Among 11 crystals with the half-Heusler structure, one with an elastic constant C11 of 41.17 GPa, within 6.00 GPa, was sought. The elastic constant C11 was calculated for one candidate at a time with UPET 0.3.1 at the PET-OMat-S level. The volume per atom of each candidate is known from earlier calculations and is listed below.

<table>
<tr><th>candidate</th><th>volume per atom (Å³)</th></tr>
<tr><td>NbGaPt</td><td>18.71</td></tr>
<tr><td>NiMoSi</td><td>14.53</td></tr>
<tr><td>NaZnP</td><td>19.33</td></tr>
<tr><td>WMoSi</td><td>17.83</td></tr>
<tr><td>NiIrSi</td><td>14.31</td></tr>
<tr><td>MnPtP</td><td>16.72</td></tr>
<tr><td>CoCuPt</td><td>14.97</td></tr>
<tr><td>YPtBi</td><td>25.59</td></tr>
<tr><td>LiCuBi</td><td>21.42</td></tr>
<tr><td>NbInPt</td><td>20.69</td></tr>
<tr><td>InAuSn</td><td>25.55</td></tr>
</table>

In earlier results for crystals with the half-Heusler structure, candidates with a larger volume per atom mostly showed a lower elastic constant C11. The search is directed accordingly.

The first candidate was MnPtP, for which an elastic constant C11 of 139.84 GPa was obtained. A result above the target was obtained, so LiCuBi was selected, having a larger volume per atom of 21.42 Å³. The calculation gave 37.58 GPa. The target of 41.17 GPa is thus met within the tolerance, and the search is concluded after two runs.